### Screening crystals of three elements for a given density

Using VASP with PBE, we calculate the density of 12 crystals of three elements one at a time, until one reaches 3.53 g/cm³ within 0.10 g/cm³.

Below, the candidates are listed with their mean atomic mass, which we know beforehand.

| candidate | structure | mean atomic mass (u) |
|---|---|---|
| Si2Ge2P | P6/mmm | 46.5 |
| CaSi2S2 | P4_2/nmc | 32.1 |
| YAl2N3 | Cmc2_1 | 30.8 |
| BaIn2As2 | P2/m | 103.4 |
| Si3SnSe4 | Pm-3m | 64.9 |
| Be3CdS2 | C2/m | 33.9 |
| SmTa3Cl2 | I4/mmm | 127.4 |
| AlBAs2 | I-42d | 46.9 |
| ZrSnSe3 | P4mm | 89.4 |
| LiMgB4 | P6/mmm | 12.4 |
| Sc3Al13N16 | Cm | 22.2 |
| Al3Si2I | Cmmm | 44.0 |

Among crystals of three elements, a higher mean atomic mass has mostly gone together with a higher density in earlier results. This helps us decide which candidate to try next.

We start the search with AlBAs2 and obtain 4.25 g/cm³. That lies above the target, so we look for a lower mean atomic mass. The choice is Be3CdS2, whose mean atomic mass is 33.9 u, and the result is 3.55 g/cm³. The result lies within the tolerance, which makes this the crystal sought. No further candidates need to be checked.